### Screening of films that contain phosphorus for a target surface energy

This section describes a search among 12 films that contain phosphorus for a surface energy of 0.57 J/m² (tolerance 0.07 J/m²). Candidates were calculated sequentially with PBE in GPAW. The table below gives the mean nearest-neighbour distance of each candidate, taken from earlier calculations.

```
candidate       crystal structure    film  mean nearest-neighbour distance (Å)
MnP(100)                     Pnma  10.4 Å                                 2.29
BP(10-10)                wurtzite  11.1 Å                                 1.92
LaB5P(110)                   P4mm   8.9 Å                                 1.87
CaHfPN(11-20)                 R3m   7.0 Å                                 2.25
Co2ReWP2(100)              Pmn2_1   3.8 Å                                 2.29
Al5AsP4(100)                  I-4  17.6 Å                                 2.37
Na3P(0001)               P6_3/mmc   8.8 Å                                 2.91
Li3PS4(100)                 I-42m  14.0 Å                                 2.18
Al6SbAs4P(010)                 Cm  12.3 Å                                 2.45
Al3As2P(11-20)               P3m1   4.0 Å                                 2.37
In3AsP2(010)                 Imm2  19.2 Å                                 2.58
In3SbAsP(010)                  Cm   8.9 Å                                 2.63
```

The choice of the next candidate draws on earlier results for films that contain phosphorus, in which a larger mean nearest-neighbour distance was mostly accompanied by a lower surface energy.

1. The first calculation, for Al5AsP4(100), yields a surface energy of 1.45 J/m².
2. Being above the target, this result points to a larger mean nearest-neighbour distance. In3SbAsP(010), with 2.63 Å, was therefore calculated next and gives 0.42 J/m².
3. From the last two results, a linear estimate gives a mean nearest-neighbour distance of approximately 2.59 Å. Among the candidates not yet calculated, In3AsP2(010) (2.58 Å) is nearest, and its value is 0.59 J/m².

The search thus ends with this crystal, whose value agrees with the target of 0.57 J/m² within the tolerance.